For Al2AsP (P3m1) we are looking for the thickness of a film with (11-20) faces that gives a band gap of 1.70 eV, with a tolerance of 0.03 eV. The calculations use PBEsol in VASP 6.6.1. The settings we can run are 3.9, 7.9, 11.8 and 15.7 Å, and those are the only ones available to us.

The first run is at 11.8 Å, and it gives 1.54 eV. That falls short of the target. Since one run can't show the direction, we also try 15.7 Å, which gives 1.50 eV. That step went the wrong way, so we go to the other side, to 3.9 Å. It gives 2.04 eV. We know the answer lies somewhere between 3.9 Å and 11.8 Å. So we pick 7.9 Å in that range and get 1.70 eV. That is within the tolerance of the target, so the search ends here.